### Setting biaxial strain in the (001) plane to obtain a target maximum zone-centre phonon frequency without LO shift for In2AsP (P-4m2)

This search looked for the biaxial strain in the (001) plane that brought the maximum zone-centre phonon frequency without LO shift of In2AsP (P-4m2) to 310 cm⁻¹, with a tolerance of 1 cm⁻¹, using PET-OMAD-S in UPET 0.3.1. Runs were possible only at the following settings: -3, -1.5, 0, +1.5 and +3 %.

Starting at 0 %, the calculated value was 297 cm⁻¹. The result was too low. With only one point, the direction was unknown, so +3 % was tried next, and it gave 288 cm⁻¹. The last two runs, joined by a straight line, pointed to about −4.3 %. At −3 %, the closest available setting, the result was 310 cm⁻¹. This met the target: at −3 % the value was 310 cm⁻¹, after three runs in total.